Runs with PBE+D3(BJ) in VASP 6.6.1 are used to find the biaxial strain in the (0001) plane at which the volume per atom of VBiC2 (P6_3mc) equals 16.85 Å³ within 0.04 Å³. Calculations are available only at the following settings: -2.4, -1.2, 0, +1.2 and +2.4 %.

The first run, at 0 %, gives 16.56 Å³.

The value so far is too low. Since stretching a crystal usually gives it more volume, the next run moves to +2.4 %, which gives 16.84 Å³. This lies within the tolerance of the target, so the search ends after two runs.